## Searching crystals of two elements for a target minimum direct gap

One candidate at a time, calculations with revPBE+D3(BJ) in Quantum ESPRESSO 7.5 determine the minimum direct gap until one of 13 crystals of two elements gives 0.86 eV within 0.20 eV. The candidates and their known mean atomic masses are as follows.

| candidate | structure | mean atomic mass (u) |
|---|---|---|
| CdTe | wurtzite | 120.00 |
| GeO2 | rutile | 34.88 |
| MgTe | wurtzite | 75.95 |
| SiO2 | I4_1/amd | 20.03 |
| Bi2Se3 | R-3m | 130.97 |
| Mg2Si | antifluorite | 25.56 |
| ZnS | P6_3mc | 48.72 |
| CdCl2 | P4_2/nmc | 61.10 |
| AgBr | rock salt | 93.89 |
| SrO | rock salt | 51.81 |
| MgTe | zinc blende | 75.95 |
| ZnSe2 | Pa-3 | 74.44 |
| SiO2 | rutile | 20.03 |

The search relies on a trend from earlier results for crystals of two elements: where the mean atomic mass is higher, the minimum direct gap is mostly smaller.

A calculation for CdCl2, the first candidate, gives a minimum direct gap of 2.76 eV.

The result exceeds the target. The search moves to a higher mean atomic mass and takes AgBr (93.89 u), which gives 2.77 eV.

Contrary to the rule of thumb, the value for AgBr lies further from the target, so other factors besides the mean atomic mass play a part. Since the value lies above the target, the search picks Bi2Se3, whose mean atomic mass of 130.97 u is higher. It gives 0.15 eV.

A straight line through the last two results reaches the target at a mean atomic mass near 120.92 u. Nearest among those left is CdTe (120.00 u), with a result of 0.87 eV.

This crystal is the one the search looks for, so the search stops here.